### The mean nearest-neighbour distance of WSnO5 (Cm) as a function of share of Sn replaced by Ge

Calculations with PBEsol, run in the unnamed code, are used to locate the share of Sn replaced by Ge at which the mean nearest-neighbour distance of WSnO5 (Cm) comes to 1.90 Å, with a tolerance of 0.01 Å. Calculations are available at 0, 33.3, 66.7 and 100 % and at no other settings.

At 0 %, the starting point, the result is 1.92 Å. Too high a value from the first run, made at the end of the available range, leaves only one direction open. The next run therefore uses 66.7 % and gives 1.87 Å. A linear estimate from the last two results puts the target near 27 %. The closest setting that can be used is 33.3 %, where the result is 1.90 Å. Here the result agrees with the target of 1.90 Å to within the tolerance, and the search closes after three runs.